Finding the biaxial strain in the (0001) plane that gives Zr3Ti2Pb5O15 (R3m) the wanted in-plane stress

At which biaxial strain in the (0001) plane does the in-plane stress of Zr3Ti2Pb5O15 (R3m) reach 4.8 GPa, within 0.6 GPa? To answer this, we ran PBE calculations in VASP. Runs exist for -2.4, -1.2, +1.2 and +2.4 % and for no other settings.

We start at -2.4 %, which gives -6.6 GPa.
The value so far is too low. Since more stretching needs more tensile stress, the next setting to try is +1.2 %, which gives 3.0 GPa.
Drawing a straight line through the last two results puts the target near +1.9 %. The nearest setting we can use is +2.4 %, with a result of 5.8 GPa.
The results for +1.2 % and +2.4 % bracket the target of 4.8 GPa, and there is no setting between them. Neither is within the tolerance, so the search stops without a match. The nearest result is 5.8 GPa, from +2.4 %. Connecting the two results by a straight line, the target is met at about +2.0 %.